Using the unnamed code with LDA, the workflow calculates the density of 9 crystals of space group C2/m one by one until it finds a value of 8.0 g/cm³, within 0.2 g/cm³.

The mean atomic mass of every candidate is already known and is listed in the table below.

```
candidate	mean atomic mass (u)
As2Te3	106.53
TiO2	26.62
Pb3TeSe2	151.19
Co3Pd2PtO6	56.73
Sc6C5N	28.65
Zn3SnO4	47.36
Li2TaSbO6	41.26
Nb6C5N	52.62
TiNbN2	42.20
```

Since, among crystals of space group C2/m, the density has mostly been higher where the mean atomic mass is higher, the workflow takes this into account when choosing the next candidate.

Starting the search, Zn3SnO4 is calculated first and gives 6.9 g/cm³. The result falls short of the target, so the search moves to Co3Pd2PtO6, whose mean atomic mass of 56.73 u is higher. It gives 9.6 g/cm³. Drawing a straight line through the two most recent results places the target near a mean atomic mass of 51.18 u. The nearest remaining crystal is Nb6C5N, at 52.62 u, which yields 8.1 g/cm³. With this value the crystal meets the requirement, and no further candidates need to be calculated.